### A search for a set electron affinity across films with (110) faces that contain selenium

Among 10 films with (110) faces that contain selenium, we look for one whose electron affinity equals 4.22 eV within 0.05 eV. GPAW calculates the electron affinity at the PBE level for one candidate at a time. A prior PBEsol relaxation fixes the structures used here.

The table below lists the band gap of each candidate from earlier calculations.

```
candidate,crystal structure,film,band gap (eV)
GeSe2(110),I-42d,6.1 Å,1.52
SnSe(110),rock salt,8.4 Å,0.65
GaCuSe2(110),I-42d,9.8 Å,1.10
KNaSe(110),half-Heusler,12.9 Å,1.86
GaAgSe2(110),I-42d,8.4 Å,1.45
Pb2SeS(110),P4/mmm,6.0 Å,1.46
CdSe(110),rock salt,4.0 Å,0.89
Hg2TeSe(110),Pmc2_1,7.7 Å,0.70
Sn7Se5S2(110),C2/m,8.1 Å,0.66
Si3SeO5(110),–,"11 Å, Se at the surface",2.74
```

The choice draws on earlier results for films with (110) faces that contain selenium: where the band gap is larger, the electron affinity is mostly smaller.

First, GeSe2(110) yields 3.89 eV. To raise the value, we pick a crystal with a smaller band gap, GaCuSe2(110) at 1.10 eV. It gives 4.03 eV. That is too low, so the next candidate has a smaller band gap: CdSe(110), at 0.89 eV. It gives 4.19 eV. That result matches the target within the tolerance, and this crystal is the one the search looks for.